# Using the biaxial strain in the (100) plane to bring the volume per atom of MnSO4 (Cmcm) to a wanted value

Suppose we need MnSO4 (Cmcm) with a volume per atom of 12.30 Å³, within 0.02 Å³. Which biaxial strain in the (100) plane achieves this? Calculations with PET-OMat-S+D3(BJ) in UPET 0.3.1 will tell. Calculations are available only at the following settings: -0.75, 0, +0.75 and +1.5 %.

To start, we try -0.75 %, which gives 12.04 Å³.

So far the result is too low. We know that stretching a crystal usually gives it more volume. Following that, the next run uses 0 % and yields 12.17 Å³.

Next, a straight line through the two latest points suggests about +0.75 %. The nearest available choice, +0.75 %, yields 12.29 Å³.

Since this result is within the tolerance of the target, no further run is needed.

Gathered in one place, the runs of this exercise are listed below in the sequence in which they were made.

```
strain (%)  volume per atom (Å³)
-0.75                      12.04
0                          12.17
0.75                       12.29
```